Using PBE in VASP 6.6.1, we will search for the thickness of a film with (11-20) faces at which the mean nearest-neighbour distance of MgNiO2 (R-3m) comes to 2.0062 Å, allowing a deviation of 0.0010 Å. You cannot pick any value you like here. Runs are possible at 4.5, 6, 7.5 and 9 Å, and at no other settings.

Our first try is at 6 Å, and it gives 2.0096 Å. Too high so far. One run is not enough to tell the direction, so the next calculation is at 9 Å, giving 2.0412 Å. The result got worse, which means the direction was wrong. A run at 4.5 Å, on the other side, gives 2.0067 Å. We are now within the tolerance, which ends the search after three runs.